# The density of Nb3Zn4W3 (Amm2) as a function of biaxial strain in the (010) plane

Using PET-OMat-S in UPET 0.3.1, we search for the biaxial strain in the (010) plane that gives Nb3Zn4W3 (Amm2) a density of 11.507 g/cm³, within 0.030 g/cm³. Only the settings -3.6, -2.4, -1.2 and 0 % were available for the calculations.

Starting with 0 %, we get 11.419 g/cm³. The value so far is too low. Since stretching a crystal usually lowers its density, the next setting should lie on the side that corrects this, so we try −1.2 %, which gives 11.581 g/cm³. The search ends without a match. The target of 11.507 g/cm³ falls between the results for the neighbouring settings −1.2 % and 0 %, but both miss it by more than the tolerance. Of the two, −1.2 % comes closest with 11.581 g/cm³, and a straight line between them meets the target at about −0.7 %.